Locating a desired maximum gap near the Fermi level among iridium-doped crystals

To find a crystal among 9 iridium-doped crystals with a maximum gap near the Fermi level of 0.4 eV to within 0.1 eV, sequential PBEsol calculations were carried out in VASP 6.6.1. Prior calculations supplied the change in volume per atom for the candidates, which is tabulated as follows.

<table>
<tr><th>candidate</th><th>crystal structure</th><th>defect</th><th>change in volume (%)</th></tr>
<tr><td>TaRuSb</td><td>half-Heusler</td><td>Ir-doped, cell of 24 atoms</td><td>0.33</td></tr>
<tr><td>RuAs2</td><td>Pnnm</td><td>Ir-doped, cell of 24 atoms</td><td>0.42</td></tr>
<tr><td>MgTa2O6</td><td>P4_2/mnm</td><td>Ir-doped, cell of 36 atoms</td><td>-0.62</td></tr>
<tr><td>ZrPtGe</td><td>half-Heusler</td><td>Ir-doped, cell of 24 atoms</td><td>0.05</td></tr>
<tr><td>OsAs2</td><td>Pnnm</td><td>Ir-doped, +0.5% biaxial strain in the (010) plane, cell of 24 atoms</td><td>-0.04</td></tr>
<tr><td>LuYTa2O8</td><td>C2</td><td>Ir-doped, cell of 24 atoms</td><td>-0.03</td></tr>
<tr><td>MgNb2O6</td><td>P-42_1m</td><td>Ir-doped, cell of 36 atoms</td><td>-0.59</td></tr>
<tr><td>PtN2</td><td>Pa-3</td><td>Ir-doped, cell of 24 atoms</td><td>0.23</td></tr>
<tr><td>LuScTa2O8</td><td>P2</td><td>Ir-doped, cell of 24 atoms</td><td>-0.52</td></tr>
</table>

Among iridium-doped crystals, a larger change in volume per atom had mostly gone with a smaller maximum gap near the Fermi level in earlier results, and this was used to select the next candidate.

1. First, 1.3 eV was obtained for Ir-doped ZrPtGe.
2. The result exceeded the target, so a candidate with a larger change in volume per atom was calculated next. For Ir-doped TaRuSb, with 0.33 %, the result was 0.6 eV.
3. A linear estimate from the last two results indicated a change in volume per atom of about 0.41 %. The nearest remaining candidate, Ir-doped RuAs2 (0.42 %), yielded 0.4 eV.

The result met the target of 0.4 eV within the tolerance, and this crystal was taken as the one sought.